Finding the biaxial strain in its plane that gives TaWS4 (single layer) a set work function

The work function of TaWS4 (single layer) depends on the biaxial strain in its plane. We look for the setting that gives 5.894 eV, within 0.004 eV. Each run uses PBE in the unnamed code. The runs exist for 0, +1.2, +2.4 and +3.6 %, and for no other settings.

At 0 % the calculation gives 5.844 eV.

With the first run placed at the extreme end of the range and its result too low, the search could only move in one direction. +2.4 % was therefore tried next, giving 5.896 eV.

The search ends here. +2.4 % gives 5.896 eV, which meets the target of 5.894 eV.